# Target effective hole mass among crystals that contain zinc

Task: find which of 10 crystals that contain zinc has an effective hole mass of 0.6 mₑ, within 0.1 mₑ. The effective hole mass is calculated for one candidate at a time with GLLB-SC in GPAW 26.7.0. Structure relaxation was done separately, with PBE. Earlier calculations give the band gap of each candidate:

| candidate | structure | band gap (eV) |
|---|---|---|
| MgZn3Si4N8 | P1 | 5.10 |
| Zn2Cd2SeS3 | P3m1 | 2.15 |
| Zn3TeSeS | P3m1 | 0.84 |
| MgZn2O3 | P3m1 | 3.07 |
| Zn3Be2Te3Se2 | R3m | 1.42 |
| Zn3Cd3TeSe3S2 | P31m | 1.74 |
| Zn2Cd2Te3Se | Pmm2 | 1.21 |
| ZnIn2Se4 | I-42m | 1.76 |
| Mg3Zn2Cd3S8 | C2/m | 1.78 |
| ZnCdTe2 | R3m | 1.19 |

Among crystals that contain zinc, earlier results show that a larger band gap mostly goes with a larger effective hole mass. This guides the choice of candidates.

The search starts with Zn3TeSeS, whose effective hole mass comes out as 0.3 mₑ. Too low. A candidate with a larger band gap is next, Mg3Zn2Cd3S8 (1.78 eV), which gives 0.6 mₑ. This crystal is the one sought, and the search ends.